## Selecting a crystal by maximum zone-centre phonon frequency without LO shift from crystals that contain tin

The goal is a maximum zone-centre phonon frequency without LO shift of 639 cm⁻¹, with a tolerance of 30 cm⁻¹. We go through 10 crystals that contain tin one at a time and calculate the maximum zone-centre phonon frequency without LO shift with PBE in GPAW 26.7.0.

The table below lists the known mean atomic mass for every candidate.

<table>
<tr><th>candidate</th><th>mean atomic mass (u)</th></tr>
<tr><td>PtSn2 (fluorite)</td><td>144</td></tr>
<tr><td>SrSnO3 (cubic perovskite)</td><td>51</td></tr>
<tr><td>SnC3O8 (C2/m)</td><td>24</td></tr>
<tr><td>Si2GeSn (P-4m2)</td><td>62</td></tr>
<tr><td>TiNiSn (half-Heusler)</td><td>75</td></tr>
<tr><td>GeSnTeSe (R3m)</td><td>99</td></tr>
<tr><td>Na2Sn2O3 (R-3m)</td><td>47</td></tr>
<tr><td>SrTi2SnO6 (P4mm)</td><td>40</td></tr>
<tr><td>Ge3Sn (Cmcm)</td><td>84</td></tr>
<tr><td>SnAs (rock salt)</td><td>97</td></tr>
</table>

Among crystals that contain tin, a higher mean atomic mass mostly goes with a lower maximum zone-centre phonon frequency without LO shift, according to earlier results. The search uses this to choose among the candidates.

A calculation on SnC3O8 opens the search and returns 1030 cm⁻¹. Since the value is too high, the next choice is Si2GeSn, with a higher mean atomic mass of 62 u. The calculation returns 367 cm⁻¹. Joining the last two results by a straight line gives a mean atomic mass of roughly 46 u. We take Na2Sn2O3 (47 u), the nearest candidate left, and obtain 686 cm⁻¹. A linear estimate from the last two results points to a mean atomic mass near 49 u. The closest remaining candidate is SrSnO3, at 51 u, and it yields 655 cm⁻¹. This meets the target of 639 cm⁻¹, and the search stops after four runs.